Locating the strain along [0001] under uniaxial stress at which ZrMoN2 (P-3m1) attains a target volume per atom

Using VASP 6.6.1 at the PBEsol level, we search for the strain along [0001] under uniaxial stress at which ZrMoN2 (P-3m1) attains a volume per atom of 10.96 Å³, to within 0.01 Å³. No settings other than -2, -1, 0, +1 and +2 % were included in the calculations.

A first run is performed at -2 % and gives 10.77 Å³. The present value is too low. Because stretching a crystal usually gives it more volume, the appropriate next setting is 0 %, and this yields 10.85 Å³. A linear estimate from the two latest runs gives approximately +2.8 %. Running at the nearest available setting, +2 %, yields 10.96 Å³. This value meets the target within the tolerance, and no further calculations are required.